## Setting the band gap of WMoS4 (single layer) by biaxial strain in its plane

Target: a band gap of 1.96 eV ± 0.02 eV for WMoS4 (single layer). Setting varied: biaxial strain in its plane. Method: HSE06@PBE in GPAW 26.7.0. Crystal structures were taken from earlier PBE relaxations. Runs are available only at -1.5, -0.75, 0, +0.75 and +1.5 %.

A first calculation at 0 % yields 2.29 eV.

Since the result lies above the target and the direction of change is not yet known, a second run follows at −1.5 %: 2.39 eV.

That moved away from the target. The search turns to the other side, at +1.5 %, giving 1.96 eV.

This is within the tolerance, and the search ends.